The question for CaS (rock salt) is at which share of S replaced by O its Young's modulus reaches 101.74 GPa, within 4.00 GPa. We answer it with PBEsol calculations in VASP. The setup allows runs at 0, 25, 75 and 100 % only, and nothing in between.

The search begins at 75 %, with a result of 153.13 GPa.

This is too high. A single run says nothing about which way the value moves, so we tried 0 % as well and got 102.43 GPa. This lies close enough to the target value of 101.74 GPa, so no further runs are needed.